Finding the strain along [001] under uniaxial stress at which Cd4SiSnO8 (I-4) reaches a target transverse strain

Target: a transverse strain of 0.40 % ± 0.06 % for Cd4SiSnO8 (I-4). Runs with PBE in SIESTA vary the strain along [001] under uniaxial stress until the target is met. Runs are possible only at -1.5, -0.75, +0.75 and +1.5 %.

The first try uses −1.5 % and yields 0.57 %.
Because a crystal that is stretched in one direction usually shrinks across it, a value that is too high calls for a step toward −0.75 %. That run yields 0.28 %.
The search ends without a match. The target of 0.40 % lies between the results for −1.5 % and −0.75 %, two neighbouring settings, yet both miss by more than the tolerance. −0.75 % comes closest and gives 0.28 %. Linear interpolation puts the target at about −1.06 %.